Finding the right biaxial strain in the (001) plane for a chosen density in Pt4Si3Ge (Cmc2_1)

Our target is a density of 12.757 g/cm³ for Pt4Si3Ge (Cmc2_1), within 0.010 g/cm³, and the setting to vary is the biaxial strain in the (001) plane. Each run is a PET-OMAD-S calculation in UPET. The choice is limited, as the calculations can be carried out only at -1, -0.5, 0, +0.5 and +1 %.

Starting at 0 %, we obtain 12.804 g/cm³. So far the value is too high. Since stretching a crystal usually lowers its density, the next setting to try is +0.5 %, which gives 12.753 g/cm³. Close enough to the target of 12.757 g/cm³, that result ends the search. An interpolation between the runs places the exact value of 12.757 g/cm³ at about +0.461 %.